We seek the strain along [001] under uniaxial stress at which Cs2RbI3 (I4/mmm) has a volume per atom of 54.52 Å³, within 0.10 Å³. The calculations use PBEsol in VASP. The search is limited to the settings -1.5, 0, +1.5 and +3 %.

First run: at -1.5 %, the value is 52.98 Å³.

The value so far is too low. We know that stretching a crystal usually gives it more volume. The next setting is therefore +1.5 %. It gives 54.28 Å³.

The value moved toward the target but fell short of it. We go further, to +3 %. The result is 54.94 Å³.

The settings +1.5 % and +3 % are neighbours. The target 54.52 Å³ lies between their results. Neither result is within the tolerance. The closest is +1.5 %, with 54.28 Å³. A straight line between the two results reaches the target at about +2.0 %.

The table lists every run described above, in the order in which it was made.

\begin{tabular}{lr}
\hline
strain (\%) & volume per atom (Å³) \\
\hline
-1.5 & 52.98 \\
1.5 & 54.28 \\
3 & 54.94 \\
\hline
\end{tabular}